To find out which biaxial strain in the (110) plane gives Al2PN (P-4m2) a volume per atom of 15.055 Å³, within 0.020 Å³, we carry out a series of PBEsol calculations in GPAW. Calculations are available only at the following settings: 0, +0.8, +1.6 and +2.4 %.

We begin at 0 % and obtain 14.827 Å³. With the result too low, we can rely on a simple physical fact: stretching a crystal usually gives it more volume. The setting that this suggests next is +0.8 %, and it gives 14.950 Å³. From a linear estimate based on the last two runs, the target should be reached near +1.48 %. The closest setting we can use is +1.6 %, and it yields 15.068 Å³. Since this agrees with 15.055 Å³ within the tolerance, the search is complete after three runs.